## Searching crystals of the CsCl type for a chosen maximum atomic spin moment

We search among 13 crystals of the CsCl type for one with a maximum atomic spin moment of 3.2 μB within 0.1 μB, computing one candidate after the other with PBEsol in CP2K. Earlier calculations supply the density of states near the Fermi level for all candidates. We list them in the table below.

| candidate | DOS within 0.2 eV of the Fermi level (states/eV per atom) |
|---|---|
| MnZn | 0.514 |
| MnPd | 0.510 |
| RhRu | 1.966 |
| MnAu | 0.556 |
| TiCo | 0.879 |
| TaCo | 0.693 |
| FePt | 1.339 |
| MnPt | 0.562 |
| GaFe | 1.157 |
| MnHg | 0.748 |
| CoSn | 0.711 |
| CoSi | 0.798 |
| FePd | 1.395 |

Earlier results on crystals of the CsCl type guide the search. In that group, crystals whose density of states near the Fermi level is higher mostly have a smaller maximum atomic spin moment. A first calculation for RhRu yields 0.4 μB. We need a lower density of states near the Fermi level and take FePt, with 1.339 states/eV per atom. It returns 3.2 μB. This meets the target 3.2 μB, so this crystal is the one we look for. The search ends after two runs.